Crystals that contain arsenic: search by effective electron mass

Which of the 11 crystals that contain arsenic has an effective electron mass of 0.61 mₑ, to within 0.03 mₑ? Calculations with r2SCAN in VASP 6.6.1 answer this, taking one candidate at a time. The geometries were taken from a prior relaxation with PBE. Values of band gap for the candidates, from earlier calculations:

| candidate | structure | band gap (eV) |
|---|---|---|
| Al2In2SbAsP2 | Pmm2 | 1.0 |
| Li3AsO4 | Pmn2_1 | 4.8 |
| BaCaLaAsO6 | F-43m | 4.2 |
| Ga3In2AsP4 | Imm2 | 1.1 |
| Cs2BiAsO4 | C2 | 2.6 |
| NaLiAs2F12 | R-3m | 5.7 |
| Al2Ga2As3N | C2 | 0.7 |
| TaAsO5 | P4/nmm | 3.9 |
| Al6BAs6P | Imm2 | 1.2 |
| Al4As3P | R3m | 1.8 |
| TaNbAs2O10 | P4mm | 3.7 |

In earlier results for crystals that contain arsenic, the effective electron mass mostly rises with the band gap: a larger band gap goes with a larger effective electron mass. The candidates are chosen accordingly.

Calculation begins with Al2In2SbAsP2, which gives 0.12 mₑ. The value is below the target, which calls for a larger band gap. TaNbAs2O10, at 3.7 eV, gives 0.49 mₑ. A linear estimate gives about 4.6 eV for the band gap required. Among the candidates not yet calculated, Li3AsO4 is closest at 4.8 eV. Its result is 0.62 mₑ. The tolerance is met, and this crystal is the one looked for. The search took three runs.